Using VASP 6.6.1 with r2SCAN+D3(BJ), candidates among 16 point defects in crystals that contain platinum are calculated one by one until one has a change in volume per atom of -1.11 %, within 0.20 %.

Listed here: distance to the site's neighbours for every candidate, taken from earlier calculations.

| candidate | crystal structure | defect | mean distance to neighbours (Å) |
|---|---|---|---|
| Pt5Te2Se8 | P-3m1 | Br-doped, cell of 45 atoms | 2.734 |
| TiPtS4 | P-3m1 | N-doped, cell of 24 atoms | 1.943 |
| PtTeS | P-3m1 | Cl-doped, cell of 24 atoms | 2.640 |
| PtSnSe3S | Pm | 25% Al | 2.533 |
| PtSnSe2S2 | P3m1 | As-doped, cell of 36 atoms | 2.441 |
| ZrPt2Se6 | P-3m1 | Hf-doped, cell of 36 atoms | 2.658 |
| PtSn2S6 | C2/m | Br-doped, cell of 27 atoms | 2.800 |
| PtS2 | CdI2 type | 25% V | 2.395 |
| Pt2SnSe6 | P-3m1 | 16.7% Sb | 3.019 |
| HfPtTeSe3 | Pm | 8.33% I | 2.826 |
| Zr2Pt3Se7S3 | P3m1 | 4.76% As | 2.476 |
| Pt4Te3Se3S2 | P3m1 | 16.7% Cl | 2.656 |
| Pt2TeSe3 | P3m1 | 3.7% I | 2.725 |
| PtPBr | P3m1 | Ge-doped, cell of 27 atoms | 2.524 |
| ZrTiPt2Te8 | P2/m | 6.25% Bi | 2.773 |
| PtTe2 | CdI2 type | Bi-doped, cell of 27 atoms | 2.786 |

For point defects in crystals that contain platinum, earlier results link a larger distance to the site's neighbours with a larger change in volume per atom in most cases. Candidates are picked with this in mind.

Beginning with PtS2 with 25% V gives -1.62 %.

The result is below target. Next comes As-doped PtSnSe2S2, whose distance to the site's neighbours is larger at 2.441 Å, and it gives -1.22 %.

This is the crystal that was looked for, so the search stops here.